The aim is to find the biaxial strain in the (110) plane at which the density of InP (zinc blende) equals 4.784 g/cm³, within a tolerance of 0.009 g/cm³. The calculations use PBEsol in VASP. The set of settings at which calculations were possible is limited to -2.25, -1.5, -0.75 and 0 %.

At -1.5 %, the initial run yields 4.857 g/cm³. Given that the present result is too high, and given that stretching a crystal usually lowers its density, the appropriate next setting is 0 %. It gives 4.766 g/cm³. The target therefore lies between the results at -1.5 % and 0 %, and the next calculation is placed at -0.75 %, between the two. It gives 4.812 g/cm³. Between the adjacent settings -0.75 % and 0 % the result passes the target of 4.784 g/cm³, but neither lies within the tolerance. The nearest result is that of 0 %, namely 4.766 g/cm³. By linear interpolation, the target would be reached at about -0.29 %.